At what pressure does TiAlCu2 (Heusler) have an elastic constant C11 of 187.08 GPa, within 4.00 GPa? Calculations with PBEsol in VASP answer this. The data cover the settings 0, 4, 8 and 16 GPa and no others.

The first run, at 4 GPa, gives 206.65 GPa. This is too high. A single run does not show which way to go, so a second run is made at 8 GPa. It gives 226.02 GPa.

Drawing a straight line through the two latest results puts the target near 0.0 GPa. At 0 GPa, the nearest setting, the result is 186.49 GPa. With that, the result lies within the tolerance, and the search stops after three runs.

The runs described above are listed below in the order in which they were made.

\begin{tabular}{lr}
\hline
pressure (GPa) & C11 (GPa) \\
\hline
4 & 206.65 \\
8 & 226.02 \\
0 & 186.49 \\
\hline
\end{tabular}